The question is which biaxial strain in the (100) plane gives WMo3Se2S6 (Cm) a mean nearest-neighbour distance of 2.441 Å, to within 0.002 Å. I answered it with PBE+D3(BJ) calculations in VASP. Runs are only available at 0, +1.5, +3 and +4.5 %.

First run at 0 %, result 2.420 Å.
So far the result is too low. Because stretching a crystal usually moves its atoms apart, the setting moves to +1.5 %, which gives 2.430 Å.
A linear estimate from the last two runs points to about +3.1 %, so I ran the nearest setting, +3 %: 2.441 Å.
That meets the target of 2.441 Å within the tolerance, so no further runs are needed.